## Selection among crystals of two elements by minimum optical phonon frequency

The aim is to identify, among 8 crystals of two elements, a crystal whose minimum optical phonon frequency is 79.36 cm⁻¹ within 4.00 cm⁻¹. Candidates are calculated sequentially with PET-OMat-S, using UPET.

The bulk modulus of each candidate is known from earlier calculations and is listed below.

| candidate | bulk modulus (GPa) |
|---|---|
| Ti2W5 (C2/m) | 222 |
| ZrHf (R-3m) | 87 |
| Si3C (P-4m2) | 124 |
| Ru8W (I4/mmm) | 288 |
| Cu3Au2 (C2/m) | 137 |
| Zr10Pb7 (P-31m) | 95 |
| Al2S3 (R-3c) | 96 |
| LaY (R-3m) | 30 |

The selection relies on a trend seen in earlier results for crystals of two elements: a higher bulk modulus mostly accompanies a higher minimum optical phonon frequency.

1. Starting with Zr10Pb7, the calculated minimum optical phonon frequency is 56.46 cm⁻¹.
2. With the value too low, the next choice is Si3C, whose bulk modulus of 124 GPa is higher. The calculation gives 216.00 cm⁻¹.
3. Joining the two latest results by a straight line gives a bulk modulus of roughly 99 GPa for the target. Among those left, Al2S3, with 96 GPa, lies nearest. Its result is 162.31 cm⁻¹.

The search ends without a match. Given the results so far and the rule that guided the search, the wanted crystal should have a bulk modulus between 95 GPa and 96 GPa, yet none of the untried candidates falls in that interval. The closest result was that of Zr10Pb7, at 56.46 cm⁻¹.